Searching among crystals that contain selenium for a given maximum atomic spin moment

Task: among 10 crystals that contain selenium, find one with a maximum atomic spin moment of 1.61 μB ± 0.20 μB. Each candidate is calculated separately with LDA in CP2K. Previous calculations provide the volume per atom for each candidate, shown in the table.

```
candidate   structure  volume per atom (Å³)
Sc2CuSeS3       P-6m2                  20.1
Cr2TeSe          P4mm                  19.3
FeSe             Cmme                  17.6
MgMnSeS          Pmm2                  23.0
NaTiSeS          Pmm2                  24.8
Cr2SeI2O         Pmm2                  22.5
Co2SeS           P4mm                  15.6
Cr2AlCuSe6         R3                  18.6
MnZnSe2            Cm                  22.3
CrAgTeSe          R3m                  22.0
```

Earlier results for crystals that contain selenium show that those with a larger volume per atom mostly have a larger maximum atomic spin moment. This guides the choice of candidates.

The calculation for Cr2AlCuSe6, the first candidate, yields 2.92 μB. Too high, so next comes a crystal with a smaller volume per atom: Co2SeS, at 15.6 Å³. It gives 0.00 μB. The linear estimate is a volume per atom of about 17.3 Å³. Of the remaining candidates, FeSe comes closest with 17.6 Å³, and it gives 1.64 μB. That is the crystal sought. Search complete after three runs.